In this exercise we look for the strain along [010] under uniaxial stress at which CeSi (Pnma) has a mean nearest-neighbour distance of 2.746 Å, within 0.001 Å. The calculations are done with PBE in VASP. We are restricted to the settings -3, -2, -1 and 0 %, and no other runs can be performed.

A first calculation at 0 % yields 2.755 Å. So far the value is too high. Since stretching a crystal usually moves its atoms apart, the next setting should lie on the side that corrects this, and we therefore try -1 %, which gives 2.746 Å. This is within the tolerance of the target, so the search ends here.